**Screening crystals of space group I-4 for a target maximum zone-centre phonon frequency without LO shift**

Which of 13 crystals of space group I-4 has a maximum zone-centre phonon frequency without LO shift of 153 cm⁻¹, within 20 cm⁻¹? Candidates are calculated one at a time with SevenNet-0 in SevenNet 0.13.0. The following bulk moduli come from earlier calculations on the candidates.

| candidate | bulk modulus (GPa) |
|---|---|
| CuAgHgSnTe4 | 40 |
| AlIn4Sb5 | 40 |
| In5As4P | 44 |
| Sm2NbVO8 | 124 |
| Mg2SiSnSb4 | 40 |
| HfSi2SnO8 | 211 |
| SiGeSn2O8 | 180 |
| Ti2SiGeO8 | 199 |
| Si9Ge | 89 |
| Ca2WTeO8 | 69 |
| Mg4SiGeO8 | 94 |
| Sr2WTeO8 | 62 |
| Lu2NbVO8 | 144 |

In earlier results on crystals of space group I-4, bulk moduli and maximum zone-centre phonon frequencies without LO shift mostly rise together, a higher bulk modulus going with a higher maximum zone-centre phonon frequency without LO shift. The search relies on this.

The first candidate is Si9Ge, with a maximum zone-centre phonon frequency without LO shift of 405 cm⁻¹. Next, with a lower bulk modulus: CuAgHgSnTe4 (40 GPa), giving 157 cm⁻¹. This is the crystal being looked for. The search ends after two runs.